Search for a prescribed shear modulus among crystals of the Cu3Au type

r2SCAN calculations in VASP 6.6.1, one candidate at a time, are used to find which of 13 crystals of the Cu3Au type reaches a shear modulus of 88 GPa within 3 GPa.

Each candidate's volume per atom, taken from earlier calculations, is listed in the table.

| candidate | volume per atom (Å³) |
|---|---|
| AuRh3 | 14.677 |
| MnCu3 | 12.462 |
| ZrAl3 | 17.009 |
| La3In | 32.715 |
| FeNi3 | 10.840 |
| FeCo3 | 11.055 |
| TiPd3 | 14.792 |
| HfAl3 | 16.719 |
| TiAl3 | 15.455 |
| LaSn3 | 27.528 |
| ScIr3 | 15.137 |
| YAl3 | 19.076 |
| InPt3 | 16.220 |

For crystals of the Cu3Au type, earlier results link a larger volume per atom mostly to a lower shear modulus. This guides the selection. The first candidate, ZrAl3, gives 75 GPa. This is too low, so a crystal with a smaller volume per atom follows: AuRh3 (14.677 Å³), giving 87 GPa. This crystal fulfils the requirement, and the search is complete after two runs.